The target is a band gap of 1.543 eV, within 0.100 eV, and the candidates are 11 crystals that contain magnesium. Calculations with revPBE in ABINIT 10.8.3 are run for one candidate after another. Before these calculations, the structures had been relaxed with a different method, PBE.

The mean atomic mass of each candidate is already known and is listed below.

| candidate | structure | mean atomic mass (u) |
|---|---|---|
| MgZnO2 | Cmmm | 30 |
| MgZn2O3 | Cm | 34 |
| MgZnO2 | P3m1 | 30 |
| MgCO3 | R-3c | 17 |
| LiMgH3 | R3c | 7 |
| CaMg2Sb2 | P-3m1 | 66 |
| Mg3Zn2CdSe6 | P3m1 | 66 |
| Mg4SiGe2SnN8 | P1 | 31 |
| MgZnO2 | R-3m | 30 |
| MgTe2 | Pa-3 | 93 |
| MgSnN2 | P-4m2 | 43 |

Previous results for crystals that contain magnesium point to a common trend, in which candidates with a higher mean atomic mass mostly have a smaller band gap. This trend is used to pick the next candidate.

The first candidate is LiMgH3, with a calculated band gap of 4.188 eV. The last result exceeds the target, so CaMg2Sb2 is calculated next, with a higher mean atomic mass of 66 u. It gives 0.871 eV. The last result falls short of the target, so MgSnN2 is calculated next, with a lower mean atomic mass of 43 u. It gives 0.836 eV. The value for MgSnN2 went in the wrong direction, despite what the mean atomic mass suggested. The mean atomic mass alone does not fix the result, so the search carries on. Because the value is too low, the search turns to MgZnO2 (Cmmm), which has a lower mean atomic mass (30 u). The calculation gives 2.184 eV. The last two results, joined by a straight line, meet the target at a mean atomic mass of about 36 u. Of the remaining crystals, MgZn2O3 (34 u) is closest. It gives 1.494 eV. This value matches 1.543 eV within the tolerance, so this crystal is the one that was looked for.